Using PBEsol in Quantum ESPRESSO, we search for the pressure at which BaClF (P4/nmm) has an entropy at 298 K of 31.8 J/(K·mol of atoms), to within 0.2 J/(K·mol of atoms). Calculations are available only at 0, 1.5, 3 and 6 GPa.

A first run at 0 GPa returns 35.6 J/(K·mol of atoms). At the extreme setting the first result was too high, which leaves settings on one side only. The next run, at 3 GPa, gave 33.4 J/(K·mol of atoms). The linear estimate from the last two runs places the target near 5.2 GPa. We run at 6 GPa, the closest available setting, and obtain 31.8 J/(K·mol of atoms). This result lies within the tolerance, which ends the search after three runs.